At what biaxial strain in the (001) plane does Al5NiAg2 (Pmm2) have a strain normal to the plane of -1.55 %, to within 0.30 %? I find out with calculations in SIESTA, using PBEsol. Calculations can be done at -2.4, -1.2, +1.2 and +2.4 % and at no other settings.

The first run, at -2.4 %, gives 4.49 %. I next try +1.2 %, because the current value is too high and a crystal that is stretched in a plane usually gets thinner across it. The run gives -1.37 %. This meets the target of -1.55 % within the tolerance, so no further run is needed.